Search among 9 films with (11-20) faces for a surface energy of 0.373 J/m², within 0.040 J/m². Each surface energy is calculated separately, with PBEsol in VASP.

Earlier calculations give the mean nearest-neighbour distance of each candidate:

\begin{tabular}{lrrr}
\hline
candidate & crystal structure & film & mean nearest-neighbour distance (Å) \\
\hline
Al2InBP4(11-20) & P3m1 & 5.6 Å & 2.214 \\
In5As4P(11-20) & R3m & 8.6 Å & 2.593 \\
BaTaSbO6(11-20) & P312 & 8.1 Å & 2.009 \\
NbSiC2(11-20) & P6\_3mc & 8.0 Å & 1.903 \\
Al4Ag3(11-20) & R3m & 5.8 Å & 2.604 \\
AlGaPN(11-20) & P3m1 & 8.6 Å & 1.998 \\
HfZnO3(11-20) & R3c & 5.3 Å & 1.945 \\
CdSnBiSb(11-20) & R3m & 9.4 Å & 2.802 \\
Cd2TeSe(11-20) & R3m & 6.7 Å & 2.642 \\
\hline
\end{tabular}

In films with (11-20) faces, the surface energy is mostly lower where the mean nearest-neighbour distance is larger. Earlier results show this, and we use it to choose.

BaTaSbO6(11-20) is calculated first. It gives 1.031 J/m². Too high. Next comes a crystal with a larger mean nearest-neighbour distance, In5As4P(11-20) (2.593 Å). Result: 0.543 J/m². From the last two results, a straight line gives a mean nearest-neighbour distance of about 2.796 Å. The candidate CdSnBiSb(11-20), at 2.802 Å, is nearest. It gives 0.397 J/m². This crystal matches the target 0.373 J/m². The search stops after three runs.